The hunt for a set density of states near the Fermi level among films that contain silicon

Among 13 films that contain silicon, the aim is one with a density of states near the Fermi level of 1.00 states/eV per atom, give or take 0.03 states/eV per atom. The density of states near the Fermi level is calculated with r2SCAN in VASP for one candidate after another. The table below lists the mean nearest-neighbour distance of each candidate, taken from earlier calculations.

| candidate | crystal structure | film | mean nearest-neighbour distance (Å) |
|---|---|---|---|
| NbSi3C4(11-20) | R3m | 4.7 Å | 1.85 |
| TaSiC2(11-20) | R3m | 8.0 Å | 1.90 |
| TiSiGe(010) | Fdd2 | 4.3 Å | 2.49 |
| NiIrSi4(11-20) | R-3m | 7.8 Å | 2.36 |
| NbWSi2Ge2(100) | C2/m | 12.2 Å | 2.60 |
| Pt2SiGe(100) | Pmn2_1 | 5.4 Å | 2.41 |
| Hf3Si2(100) | P4/mbm | 7.0 Å | 2.60 |
| V2SiC(11-20) | R-3m | 4.3 Å | 2.06 |
| TaSi2C3(11-20) | P3m1 | 7.0 Å | 1.79 |
| CaSi2(11-20) | R-3m | 7.7 Å | 2.52 |
| TiTaSi2Ge2(100) | C2 | 6.4 Å | 2.56 |
| TiCoSiGe(100) | Pmn2_1 | 3.8 Å | 2.34 |
| TaSiAs(100) | P4/nmm | 10.4 Å | 2.57 |

A useful pattern holds for films that contain silicon in earlier results: a larger mean nearest-neighbour distance mostly comes with a higher density of states near the Fermi level.

First up is TiTaSi2Ge2(100), with a result of 0.49 states/eV per atom. To bring the value up, a crystal with a larger mean nearest-neighbour distance is chosen: Hf3Si2(100), at 2.60 Å. It gives 1.01 states/eV per atom. That matches the target of 1.00 states/eV per atom, so this crystal is the one sought.